I looked for the biaxial strain in the (001) plane at which Si3GeO8 (C2) has a band gap of 4.78 eV, allowing 0.01 eV either way, using rev-vdW-DF2 in CP2K 2026.2. The structures were not relaxed in these calculations but had been relaxed with r2SCAN before. As it stands, we can compute results at -1, 0, +1 and +2 % and at no other settings.

At 0 %, the first calculation gave 4.75 eV. The result is too low, but a single run cannot indicate the direction. A second run at +2 % gave 4.67 eV. Drawing a straight line through the last two results, one arrives at about -0.8 %. The closest setting available is -1 %, and it gave 4.78 eV. As this is within the tolerance, no further runs were needed. The search took three runs in total.

The runs described above are listed below in the order in which they were made.

```
strain (%)  band gap (eV)
0                    4.75
2                    4.67
-1                   4.78
```